**Search among crystals that contain aluminium for a given band gap**

Among 15 crystals that contain aluminium, a crystal with a band gap of 1.49 eV ± 0.10 eV is sought. Candidates are calculated one by one with rev-vdW-DF2 in CP2K. Lattice parameters and atomic positions come from an earlier relaxation with r2SCAN.

The mean atomic mass of each candidate is already known:

```
candidate,mean atomic mass (u)
YAlIn2N4 (C2/m),50.2
Al2Cu (I4/mmm),39.2
LaAlSi2 (P-3m1),55.5
Al2O3 (R-3c),20.4
Ta6AlSnC4 (P-6m2),106.6
ZnAl2GeN4 (Pm),31.0
Sc3AlInN5 (R3m),34.7
Y3AlInN5 (Imm2),47.9
LuScAl2O6 (P2_1/c),37.0
Sc3AlN4 (Cmmm),27.2
Sc3AlN4 (C2/m),27.2
Sc2AlInN4 (Pmm2),36.0
Sr2TaAlO6 (P4/mmm),47.9
AlCuPt (Imma),95.2
Al2In5Sb2As5 (R3m),89.0
```

For crystals that contain aluminium, earlier results indicate that the band gap is mostly smaller when the mean atomic mass is higher. This is used to select candidates. Starting with AlCuPt gives 0.00 eV. The value is below the target. The next candidate, LaAlSi2, has a lower mean atomic mass (55.5 u) and gives 0.00 eV. Too low. Moving to a lower mean atomic mass, ZnAl2GeN4 (31.0 u) is calculated next and gives 1.62 eV. A straight line through the previous two results gives a mean atomic mass of about 33.0 u for the target. Next is Sc3AlInN5 (34.7 u), the nearest remaining, with 0.88 eV. Search ended without a match. From the results obtained and the search rule, the wanted crystal should have a mean atomic mass between 31.0 u and 34.7 u. No untried candidate falls in this interval. Closest result: ZnAl2GeN4, with 1.62 eV.